**Locating a wanted minimum direct gap among crystals that contain tin**

Calculations with revPBE in FLEUR MaX-R8.1 are used to search 15 crystals that contain tin for one whose minimum direct gap comes to 0.869 eV, allowing a deviation of 0.080 eV, with one candidate calculated at a time. The geometries were not relaxed anew here, but taken from an earlier relaxation with PBE. The mean atomic mass of each candidate is already known and is listed in the table below.

```
candidate                  mean atomic mass (u)
MgCdSn2O6 (R3)                            47.01
TaInSn2O6 (P4/mmm)                        62.92
HfSn3S8 (R-3m)                            65.92
Sr2HfSnO6 (P4/mmm)                        56.84
BaSnO3 (cubic perovskite)                 60.81
Li2SnF6 (P-31m)                           27.40
TaAlSn2O6 (P4/mmm)                        54.13
Sr3SnSe (P3m1)                            92.11
Sr2ZrSnO6 (Amm2)                          48.12
KLaSn2O6 (P4/mmm)                         51.14
BaSn2PbO6 (P4/mmm)                        67.79
CaSnO3 (cubic perovskite)                 41.36
Cs2SnI6 (Fm-3m)                          127.33
Sr2ZrSnO6 (P4/mmm)                        48.12
GeSnO4 (P2/c)                             42.56
```

Among crystals that contain tin, a higher mean atomic mass has mostly gone together with a smaller minimum direct gap in earlier results, which provides a guide for the search.

Starting with MgCdSn2O6, the calculation gives a minimum direct gap of 1.795 eV. Because the value exceeds the target, HfSn3S8 is tried next, since its mean atomic mass of 65.92 u is higher. It returns 0.871 eV. With this result, the crystal in question is identified as the one that was sought, after two runs in total.